The task is to find the strain along [1-100] under uniaxial stress at which Ti5Ge3 (P6_3/mcm) has a mean nearest-neighbour distance of 2.5595 Å, within 0.0010 Å. The runs use PBEsol in the unnamed plane-wave code. At settings other than -3, -2, -1 and 0 %, no runs are possible.

To begin, 0 % is tried, giving 2.5673 Å. So far the result is too high, and stretching a crystal usually moves its atoms apart. This points to −2 % as the next setting. It gives 2.5516 Å.

Drawing a straight line through the last two results puts the target at about −1.0 %, so −1 % is run next and gives 2.5593 Å. The search therefore ends here, after three runs, with a result close enough to 2.5595 Å.